This search runs through 11 crystals of space group Pm, one PET-MAD-S 1.6 calculation in UPET at a time, until a minimum optical phonon frequency of 116 cm⁻¹, within 4 cm⁻¹, turns up. For each candidate, the table lists the mean atomic mass, which is known beforehand.

```
candidate     mean atomic mass (u)
Pd2Pt2Si3Ge                   95.0
Ga3Au2Ir2Sn3                 134.4
Ti3TaSi4                      54.6
Cd6TeSe3S2                    91.9
Bi2Sb2Te5Se                  137.8
ZrVSiGe                       60.7
Ta2W2Si5Ge3                   90.7
SiSnPb                       118.0
Ga4Sb2AsP                     78.5
Ta4Nb4As3P5                   92.2
Al2Ga2PN3                     33.3
```

Earlier data on crystals of space group Pm suggest that the mean atomic mass and the minimum optical phonon frequency move apart: a higher mean atomic mass mostly comes with a lower minimum optical phonon frequency. The choice of candidates follows this. The first candidate is SiSnPb, and its minimum optical phonon frequency comes out at 27 cm⁻¹. That is too low, so we pick a crystal with a lower mean atomic mass: Ti3TaSi4, with 54.6 u. It gives 136 cm⁻¹. A straight line through the last two results puts the target at a mean atomic mass of about 66.2 u. Of the remaining candidates, ZrVSiGe comes nearest with 60.7 u, and it gives 118 cm⁻¹. This is the crystal the search is after, found after three runs.